At which strain along a shortest lattice vector under uniaxial stress does the maximum atomic spin moment of VSe2 (single layer) reach 0.696 μB, within 0.009 μB? To answer this, calculations with PBE in GPAW are run at several settings. Runs can be made at -3, -1.5, 0, +1.5 and +3 %, but not at values in between or beyond these.

A first calculation at 0 % returns 0.726 μB. The value so far lies above the target. Since one run cannot show the direction to go, we try -3 % next and obtain 0.654 μB. The linear estimate based on the two most recent runs is about -1.3 %. Since -1.5 % is the nearest setting available, we calculate there and find 0.694 μB. That is within the tolerance around the target of 0.696 μB, which brings the search to an end.